Search over biaxial strain in the (001) plane for Co2NiS4 (spinel). Target density: 5.11 g/cm³ ± 0.01 g/cm³. Method r2SCAN, program VASP. The grid of settings is fixed at -3, -2, -1 and 0 %, so every run has to use one of these.

The first calculation, at 0 %, returns 5.04 g/cm³.

Current result: too low. Because stretching a crystal usually lowers its density, -1 % is the setting to try next. The run gives 5.10 g/cm³.

The target is met within tolerance after two runs. No further runs.